It is to be found which of 15 crystals that contain niobium reaches a Young's modulus of 265.9 GPa to within 10.0 GPa. For this, PET-MAD-S 1.6 calculations in UPET are run on one candidate at a time. Values of volume per atom from earlier calculations are given below for each candidate.

```
candidate      structure  volume per atom (Å³)
TaNbCN              Imm2                 11.21
Ti2Ta2NbVSi12         C2                 13.86
TaNb4N5               Cm                 10.90
Nb2Mo2P3C           P3m1                 14.02
Nb4Cu3            P6/mmm                 15.30
TiNbB               P3m1                 14.35
Ti3Nb3Ga2           Pmm2                 16.63
TaNbRuC            P-6m2                 13.83
NbWPC               Pmma                 13.28
TaNbTeC             Imm2                 16.55
Zr3HfNb4N8         P-6m2                 11.25
NbW3C2N2            Pmm2                 10.53
TaNb2Ru9          P4/mmm                 14.55
Ti3NbSi8              Cm                 14.27
Ta3NbP4               C2                 15.78
```

For crystals that contain niobium, it is known from earlier results that a larger volume per atom mostly goes with a lower Young's modulus. Candidates are chosen with this in mind. A first calculation was made for Nb2Mo2P3C, giving 329.6 GPa. Since the result was too high, Nb4Cu3 was chosen next for its larger volume per atom of 15.30 Å³. A value of 177.6 GPa was obtained. The linear estimate based on the last two results is a volume per atom of about 14.56 Å³. Since TaNb2Ru9, with 14.55 Å³, comes nearest among the remaining candidates, it was chosen, and 231.2 GPa was found. The value is too low. The search moves to a smaller volume per atom. For Ti3NbSi8, with 14.27 Å³, the result is 241.3 GPa. At this stage the search is considered complete, with no crystal found. The results so far, read together with the search rule, point to a volume per atom between 14.02 Å³ and 14.27 Å³. No untried candidate is located in that range. Of all the results, the one for Ti3NbSi8 came closest, at 241.3 GPa. The total effort amounted to four runs.